Choosing from crystals that contain niobium by mean nearest-neighbour distance

I looked for a crystal among 11 crystals that contain niobium with a mean nearest-neighbour distance of 2.1806 Å within 0.0200 Å, calculating one candidate at a time with r2SCAN in VASP 6.6.1. The table gives the known mean atomic mass of each candidate.

| candidate | structure | mean atomic mass (u) |
|---|---|---|
| HfTaNb2C4 | R3m | 74 |
| Hf3NbAl12 | Im-3m | 60 |
| Nb4N3 | I4/mmm | 59 |
| NbCuO3 | R-3 | 41 |
| HfTa2Nb4N7 | Cm | 72 |
| NbCoSb | half-Heusler | 91 |
| TaNb3As2P2 | Cm | 84 |
| ScNbH2 | Pmmm | 35 |
| Nb2CN | P4/nmm | 53 |
| TaNb5P6 | Amm2 | 69 |
| KNaTaNbO6 | F-43m | 43 |

Earlier results for crystals that contain niobium show that those with a higher mean atomic mass mostly have a larger mean nearest-neighbour distance. I used this to choose the candidates. First candidate: NbCoSb, giving 2.5707 Å. That is too high, so the next candidate has a lower mean atomic mass: HfTa2Nb4N7, at 72 u. It gives 2.1769 Å. That meets the target of 2.1806 Å, and the search stops after two runs.